# Dependence of the maximum atomic spin moment of MnSi (P2_13) on biaxial strain in the (001) plane

The question addressed is at which biaxial strain in the (001) plane the maximum atomic spin moment of MnSi (P2_13) comes to 0.89 μB, within 0.01 μB. It is answered with PBEsol calculations in VASP 6.6.1. Runs are restricted to -2.25, -1.5, -0.75 and 0 %.

A first run is made at 0 % and gives 0.94 μB.

The first run was made at one end of the available settings, and its value was too high. Only settings on one side remain, so −1.5 % was run next. It gave 0.89 μB.

The result is close enough to 0.89 μB, so the search is ended. In total, two runs were made.